The target is a density of 5.243 g/cm³ for LaBr3 (P6_3/m), within 0.060 g/cm³, and the variable to adjust is the share of Br replaced by Cl. Each run was a calculation with PBEsol in VASP. Because the available runs cover just 0, 16.7, 66.7, 83.3 and 100 %, the question can only be answered to the resolution of these settings.

A first run was made at 83.3 %, and the result is 4.198 g/cm³. As the value is too low and the right direction is not yet known, the next run was at 16.7 %. It gives 5.024 g/cm³. Since the last step did not go far enough, the next run was at 0 %, further on. The result is 5.201 g/cm³. Since this is within the tolerance, the search stopped at this point, having taken three runs.